This section determines the biaxial strain in the (110) plane at which LiInO (P4/mmm) has a density of 5.68 g/cm³, within 0.01 g/cm³, using PBEsol in SIESTA. Runs are restricted to 0, +1.5, +3 and +4.5 %, and no intermediate settings can be computed.

With the first setting, +3 %, the value is 5.52 g/cm³. So far the value is too low. Since stretching a crystal usually lowers its density, the next setting lies on the side that corrects this, and +1.5 % gives 5.60 g/cm³. Drawing a straight line through the last two results puts the target near 0.0 %, so the next run is at 0 %. It gives 5.67 g/cm³. With this, the search is complete after three runs.